# Screening of crystals of space group Pm-3m for a target elastic constant C11

Among 11 crystals of space group Pm-3m, a crystal with an elastic constant C11 of 249 GPa, within 20 GPa, is sought. Candidates are calculated one after the other with PBE in GPAW.

The volume per atom of each candidate, as known from earlier calculations, is listed in the following table.

| candidate | volume per atom (Å³) |
|---|---|
| CaB6 | 10.199 |
| ScSn3N4 | 13.768 |
| Y4PTe3 | 27.630 |
| Sc3PbC | 18.917 |
| Mg3ZnSe4 | 20.482 |
| Na4I3Cl | 32.295 |
| Sc3SnC | 18.558 |
| Ge | 19.900 |
| Rb4Br3Cl | 41.850 |
| Ba4Se3O | 34.219 |
| SrB6 | 10.571 |

The selection is guided by a trend seen in earlier results for crystals of space group Pm-3m: where the volume per atom is larger, the elastic constant C11 is mostly lower.

A first calculation was made for Na4I3Cl, giving 32 GPa.

To bring the result up, a candidate with a smaller volume per atom is needed. The next calculation is for ScSn3N4, with a volume per atom of 13.768 Å³, and gives 228 GPa.

According to a straight line through the last two results, a volume per atom of about 11.783 Å³ is needed. The nearest remaining candidate, SrB6 (10.571 Å³), gave 414 GPa.

At this stage the search is considered complete, with no crystal found. The results so far, read together with the search rule, point to a volume per atom between 10.571 Å³ and 13.768 Å³. No untried candidate is located in that range. Of all the results, the one for ScSn3N4 came closest, at 228 GPa. The total effort amounted to three runs.